Here, 10 crystals that contain nitrogen are candidates, and the task is to find one whose bulk modulus is 254.6 GPa, within 10.0 GPa. Bulk modulus is calculated for each in turn with MACE-MPA-0 in MACE. The table below lists the volume per atom of each candidate, taken from earlier calculations.

```json
[
  {"candidate": "CrMo7N8", "structure": "Pmm2", "volume per atom (Å³)": 9.8},
  {"candidate": "Sc2Al2As3N", "structure": "I4/mmm", "volume per atom (Å³)": 18.0},
  {"candidate": "Sc4AlInN6", "structure": "C2/m", "volume per atom (Å³)": 11.2},
  {"candidate": "HfTi2MoN4", "structure": "P4/mmm", "volume per atom (Å³)": 10.4},
  {"candidate": "TaNbN2", "structure": "Pm", "volume per atom (Å³)": 11.4},
  {"candidate": "YSc2InN4", "structure": "I-4m2", "volume per atom (Å³)": 12.7},
  {"candidate": "Sc2AlN3", "structure": "Cm", "volume per atom (Å³)": 12.4},
  {"candidate": "ZrMoSiN", "structure": "R3m", "volume per atom (Å³)": 14.4},
  {"candidate": "Nb4MoC2N3", "structure": "P-6m2", "volume per atom (Å³)": 10.9},
  {"candidate": "HfTi2Nb3C5N", "structure": "Cm", "volume per atom (Å³)": 11.1}
]
```

In earlier results for crystals that contain nitrogen, crystals with a larger volume per atom mostly show a lower bulk modulus, and the candidates are chosen accordingly.

For the first candidate, Sc2AlN3, the result is 142.4 GPa.

Since the result is too low, HfTi2MoN4 is chosen for its smaller volume per atom (10.4 Å³). It gives 254.0 GPa.

The search is complete, since this crystal's result is within the tolerance.